To identify which of 12 crystals of two elements had an elastic constant C13 of 87.2 GPa within 4.0 GPa, the candidates were calculated individually with PET-OMAD-S in UPET. Earlier calculations had already provided the volume per atom for each candidate, as shown below.

| candidate | structure | volume per atom (Å³) |
|---|---|---|
| Ge11Sn3 | R3m | 25.2 |
| Ge3Pb | R3m | 27.2 |
| SiC7 | P3m1 | 6.7 |
| Al7Ga | P4/mmm | 16.2 |
| YGa2 | P6/mmm | 20.2 |
| MoGe2 | I4/mmm | 14.8 |
| Ta2Co | I4/mcm | 15.1 |
| CuRu | WC type | 12.6 |
| Ge2C | I4_1/amd | 15.1 |
| Si7Ge | P3m1 | 20.3 |
| ScCu2 | I4/mmm | 14.5 |
| K3P | P6_3/mmc | 34.1 |

In earlier results for crystals of two elements, crystals whose volume per atom was larger mostly had a lower elastic constant C13. Candidates were chosen with this in mind. The search began with Al7Ga, which gave an elastic constant C13 of 61.9 GPa. Being too low, the result led to the choice of CuRu, a crystal with a smaller volume per atom of 12.6 Å³, which yielded 134.0 GPa. By a linear estimate from the two latest results, the target corresponds to a volume per atom of about 14.9 Å³. The closest remaining candidate, MoGe2 at 14.8 Å³, yielded 84.4 GPa. With this result the search was complete, as the crystal met the target.